## Finding the biaxial strain in the (0001) plane that gives Sb2Te3 (R-3m) a chosen strain normal to the plane

The question is which biaxial strain in the (0001) plane brings the strain normal to the plane of Sb2Te3 (R-3m) to 1.203 % within 0.100 %. It is answered by runs with PET-MAD-S 1.6+D3(BJ) in UPET 0.3.1. Runs are possible only at -2, -1, +1 and +2 %.

The search begins at -1 %, which gives 0.830 %. So far the value is too low. It is known that a crystal that is stretched in a plane usually gets thinner across it. This points to -2 % as the next setting. The result is 1.548 %. The search ends without a match. Between the neighbouring settings -2 % and -1 %, the results bracket 1.203 %. Neither is close enough. The best is -2 %, with 1.548 %. A straight line puts the target at about -1.5 %.